# A screen of films that contain gallium by surface energy

Which of 11 films that contain gallium has a surface energy of 3.176 J/m², within 0.040 J/m²? The surface energy was calculated for one candidate at a time with PET-OMAD-S in UPET 0.3.1. The mean nearest-neighbour distance of each candidate is known from earlier calculations and is listed in the table below.

```
candidate,crystal structure,film,mean nearest-neighbour distance (Å)
Al3Ga2(010),Immm,6.2 Å,2.82
CaGaAgSb2(11-20),P3m1,9.1 Å,2.76
Ga2O3(0001),R-3c,9.0 Å,1.88
Ga2InAs2P(100),Imm2,4.1 Å,2.39
GaIn2N3(100),Cmc2_1,15.6 Å,2.01
GaIn3As4(010),Cm,6.3 Å,2.54
MgGa2SiN4(100),I-42m,9.1 Å,1.82
Al3GaP2N2(11-20),P3m1,8.7 Å,2.04
AlGaSbP(11-20),R3m,8.3 Å,2.43
Ga2InP3(100),Imm2,7.9 Å,2.37
LiGaS2(10-10),P-3m1,12.2 Å,2.44
```

For films that contain gallium, earlier results indicate that the surface energy is mostly lower where the mean nearest-neighbour distance is larger. The choice of candidates follows this tendency.

The search begins with Ga2O3(0001), which gives 1.084 J/m². As the result falls short of the target, the search moves to a smaller mean nearest-neighbour distance. The next candidate, MgGa2SiN4(100) (1.82 Å), yields 3.200 J/m². This crystal meets the target within the tolerance and is the one sought.